We determine the biaxial strain in the (0001) plane at which Al4GaSb5 (R3m) has a density of 4.55 g/cm³. The tolerance is 0.01 g/cm³. Calculations use PET-OMAD-S as implemented in UPET. Calculations are available only at -0.75, 0, +0.75 and +1.5 %.

The first run, at 0 %, gives 4.50 g/cm³. The result to date is too low. The next step follows from the fact that stretching a crystal usually lowers its density. Setting −0.75 % gives 4.55 g/cm³. The result 4.55 g/cm³ at −0.75 % lies within the tolerance. The search ends after two runs.